### Searching crystals that contain arsenic for a chosen band gap

Among 12 crystals that contain arsenic, one was sought with a band gap of 1.579 eV, within 0.070 eV. The HISS+SOC calculations, run in the unnamed plane-wave code, took one candidate at a time. The atomic positions and cells came from an earlier relaxation with r2SCAN. The known mean atomic mass of the candidates is shown in the following table.

```
candidate   structure  mean atomic mass (u)
In2AsN           P3m1                  79.6
In5Sb2As3        Imm2                 104.2
In5SbAs3P         R3m                  95.2
Al5SbAs3P         R3m                  51.2
Al7Sb3As4         R3m                  61.0
In2AgAsSe2      I-4m2                  95.1
AlGa3InAs5        R3m                  72.6
W3As4          I4/mmm                 121.6
Ga5SbAs3P         R3m                  72.6
GaIn3As4         Pmm2                  89.2
Al2SbAs        Pmn2_1                  62.7
CuPbAsO4          P-1                  58.5
```

For crystals that contain arsenic, earlier results suggested that a higher mean atomic mass usually meant a smaller band gap, so the search followed that lead.

First came CuPbAsO4, and its band gap turned out to be 3.725 eV.

With the result too high, the next pick was In5Sb2As3, whose mean atomic mass was higher at 104.2 u. It gave 0.152 eV.

According to a linear estimate, the target corresponded to a mean atomic mass of about 85.9 u. The best match left was GaIn3As4, at 89.2 u, giving 0.687 eV.

Joining the last two results with a straight line suggested a mean atomic mass near 64.2 u. Al2SbAs, at 62.7 u, was the nearest remaining choice and gave 1.627 eV.

This was the crystal in question, since its value lay within the tolerance of the target.